# Solution: choosing the biaxial strain in the (0001) plane that gives Si3Ge3N8 (R-3m) its wanted density

For Si3Ge3N8 (R-3m), find the biaxial strain in the (0001) plane at which the density comes to 5.242 g/cm³ within 0.006 g/cm³. Each run is a calculation with SevenNet-0 in SevenNet 0.13.0. Only the following settings are available: 0, +0.5, +1 and +1.5 %.

A first calculation at +0.5 % yields 5.202 g/cm³. The value so far is too low. Since stretching a crystal usually lowers its density, the next setting is 0 %, which gives 5.246 g/cm³. Since this lies within the tolerance of the target value, no further runs are needed. Between the runs, an interpolation gives about +0.045 % for exactly 5.242 g/cm³.